At what biaxial strain in the (0001) plane does W4Se7S (P3m1) have a mean nearest-neighbour distance of 2.5305 Å, within 0.0010 Å? PBE+D3(BJ) runs in VASP 6.6.1 are used to find out. The available settings are -2.4, -1.2, 0, +1.2 and +2.4 %, and nothing in between can be run.

The first run, at 0 %, gives 2.5152 Å.

The value so far is too low. Since stretching a crystal usually moves its atoms apart, the next setting is +2.4 %. It gives 2.5307 Å. That meets the target: +2.4 %, with 2.5307 Å, after two runs.